Calculations with PBEsol in the unnamed code are used to find which of 11 indium-doped crystals has a substitution energy of 5.161 eV. Candidates are taken one by one, and a deviation of up to 0.200 eV is accepted. The distance to the site's neighbours of each candidate is known from earlier calculations:

| candidate | crystal structure | defect | mean distance to neighbours (Å) |
|---|---|---|---|
| Zn2SiO4 | I-42d | In-doped, cell of 42 atoms | 2.1244 |
| Ge2Sn3 | Cm | In-doped, cell of 30 atoms | 3.1023 |
| BaSn3S4 | Pm | In-doped, cell of 32 atoms | 2.6150 |
| MgSiO3 | R-3 | In-doped, cell of 40 atoms | 2.0962 |
| NiSi2 | fluorite | In-doped, cell of 48 atoms | 2.6232 |
| CoSi2 | fluorite | In-doped, cell of 48 atoms | 2.6162 |
| Ag | fcc | In-doped, cell of 27 atoms | 2.8935 |
| Ta5Si3 | I4/mcm | In-doped, cell of 32 atoms | 2.8416 |
| NbN | NiAs type | In-doped, cell of 36 atoms | 2.3058 |
| Al | I4/mmm | In-doped, cell of 36 atoms | 2.9213 |
| FeCo | CsCl type | In-doped, cell of 32 atoms | 2.5534 |

The search relies on a trend seen in earlier results for indium-doped crystals. Those with a larger distance to the site's neighbours mostly have a lower substitution energy.

1. First comes In-doped Ag, with a substitution energy of −0.195 eV.
2. Since the value is too low, In-doped Zn2SiO4 is chosen next for its smaller distance to the site's neighbours, 2.1244 Å. It gives 1.560 eV.
3. The value lies below the target, so the next candidate needs a smaller distance to the site's neighbours. In-doped MgSiO3, with 2.0962 Å, gives 6.802 eV.

No match was found. Judging by the results so far and the rule behind the search, the distance to the site's neighbours of the wanted crystal should lie between 2.0962 Å and 2.1244 Å. No candidate left to try has a distance to the site's neighbours in that interval. The closest was In-doped MgSiO3, at 6.802 eV.